Screening crystals that contain tin for a crystal with a given band gap

The task is to pick, from 13 crystals that contain tin, a crystal with a band gap of 5.568 eV within 0.200 eV. We calculate the band gap with HSE06@PBE in GPAW, one candidate at a time. These calculations start from structures previously relaxed with r2SCAN.

The following table gives the known mean atomic mass for every candidate.

```
candidate	structure	mean atomic mass (u)
GeSnO4	P321	42.56
Ba2Sn3PbO9	P4/mmm	65.47
SnSiO4	C2	35.13
Sr2HfSnO6	P4/mcc	56.84
Ge2SnO6	C2/c	40.00
Ba4CaSn5O15	P4/mmm	56.92
Sn2SeS3	R-3m	68.76
Si3SnO8	P-4m2	27.58
SnSiO4	R-3m	35.13
BaHfSnPbO6	P4/mmm	73.77
HfSi2SnO8	Imm2	40.11
SnH5CI3N2	Amm2	45.37
HfSnPb2O6	P4mm	80.76
```

Since earlier results for crystals that contain tin show that a higher mean atomic mass mostly goes with a smaller band gap, this trend serves as a guide in the search.

The search opens with SnH5CI3N2, whose band gap is 1.267 eV. The result is too low. Following the rule of thumb, we pick Si3SnO8, which has a lower mean atomic mass of 27.58 u, and obtain 5.545 eV. The result agrees with 5.568 eV within the tolerance, so this is the crystal that was sought.